For TiPdSi2 (Pmn2_1), the question is which biaxial strain in the (001) plane brings the density to 6.09 g/cm³, within 0.01 g/cm³. This is answered by calculations with PBE in CP2K. Runs are limited to -4.5, -3, -1.5 and 0 %, and no intermediate settings are available.

A first calculation is made at 0 % and gives 5.98 g/cm³. Physically, stretching a crystal usually lowers its density. As the value so far is too low, the next run was made with -1.5 %, which yields 6.08 g/cm³. The target value is thus reached within the tolerance, and the search ends at this point.